At which thickness of a film with (110) faces does Li3As (Fm-3m) attain an electron affinity of 2.835 eV (tolerance 0.030 eV)? This is addressed with PBE calculations performed in VASP 6.6.1. Calculations are available only at the following settings: 6.5, 10.8, 15.2 and 19.5 Å.

At 19.5 Å, the initial calculation yields 2.747 eV. With the first result, obtained at the end of the range, lying below the target, the remaining candidates all lie on one side. 15.2 Å follows and yields 2.823 eV. With this result inside the tolerance, the search concludes after two runs.